**Matching a wanted bulk modulus within crystals that contain carbon**

This search looks among 11 crystals that contain carbon for one whose bulk modulus is 258.27 GPa within 5.00 GPa, calculating candidates one by one with PET-OMat-S in UPET 0.3.1.

The candidates and their formation energies, known from earlier calculations, are listed below.

| candidate | structure | formation energy (eV/atom) |
|---|---|---|
| Ta2SiC | R-3m | -0.392 |
| HfTi2Nb3C6 | C2/m | -0.741 |
| Si3Sn2C3 | Cm | 0.486 |
| Nb4V2C3N3 | C2/m | -0.720 |
| Ta2CrCN2 | P-6m2 | -0.612 |
| TiCrCN | R3m | -0.747 |
| Si3Ge2C3 | Fmm2 | 0.278 |
| HfSi5SnC5 | P3m1 | 0.127 |
| TiTaNb2C4 | P2/m | -0.673 |
| HfTi2CN2 | P-3m1 | -1.523 |
| Ti4CN3 | P4/mmm | -1.575 |

Previous results for crystals that contain carbon suggest that their bulk modulus mostly falls as the formation energy rises, being lower where the formation energy is higher. This relation guided which candidates were tried.

1. Starting with Si3Sn2C3, the calculated bulk modulus is 116.59 GPa.
2. Since the result lies below the target, we turn to a crystal with a lower formation energy, namely HfTi2Nb3C6 (-0.741 eV/atom), which yields 260.37 GPa.

Its value matches the target of 258.27 GPa within the tolerance, so this crystal is the one the search was looking for.